For AlBN2 (P3m1), the share of Al replaced by In is to be found at which the lattice parameter c comes to 4.67 Å, with a tolerance of 0.02 Å. The runs are done with PET-MAD-S 1.6 in UPET. The runs are restricted to 0, 33.3, 66.7 and 100 %.

A starting run at 100 % yields 5.15 Å.

Too high a value was returned by the first run, made at an extreme setting. This left settings on a single side, of which 33.3 % was taken next. It gave 4.80 Å.

The linear estimate from the last two runs is about 9 %. At 0 %, the closest setting available, 4.67 Å is obtained.

The target of 4.67 Å is reached within the tolerance. No further settings were tried.